### Finding the pressure that gives SiGePb2C4 (P3m1) a chosen minimum direct gap

PBE calculations in GPAW 26.7.0 are used to find the pressure at which the minimum direct gap of SiGePb2C4 (P3m1) equals 0.8 eV to within 0.1 eV. Runs are available at 0, 5, 10 and 15 GPa and at no other settings.

A first calculation at 10 GPa returns 0.6 eV.

The result is too low, but a single run says nothing about which way to go. A second run at 15 GPa gives 0.8 eV.

That is within the tolerance, and the search stops here, after two runs in total.